# Target volume per atom for Al3Ga2In3P8 (Cm): search over biaxial strain in the (001) plane

The aim is to find the biaxial strain in the (001) plane at which the volume per atom of Al3Ga2In3P8 (Cm) reaches 22.76 Å³, within 0.05 Å³. This is determined by calculations with PET-MAD-S 1.6 in UPET. Runs can be performed at -1.5, -0.75, 0, +0.75 and +1.5 %, and at no other setting.

A first calculation at 0 % gives 22.27 Å³.
It is known that stretching a crystal usually gives it more volume. As the value was too low, the search moved to +0.75 %, and the result was 22.52 Å³.
A straight line through the last two runs reaches the target at about +1.47 %. The nearest available setting is +1.5 %, which gives 22.76 Å³.
The deviation from the target is within the tolerance. The search therefore ends.